The density of La2LuYO6 (Pm) should come to 7.168 g/cm³ (tolerance 0.010 g/cm³). The strain along [100] under uniaxial stress is varied, and each setting is calculated with PBE in VASP 6.6.1. The available settings are -3, -1.5, 0, +1.5 and +3 %, and no others can be run.

Starting at 0 %, the calculation gives 7.112 g/cm³.

Stretching a crystal usually lowers its density. With the value too low, that points to -3 % as the next setting. Result: 7.215 g/cm³.

The last two runs, joined by a straight line, put the target near -1.6 %. Next is -1.5 %, the nearest available, with 7.164 g/cm³.

This meets the target of 7.168 g/cm³. Search ends.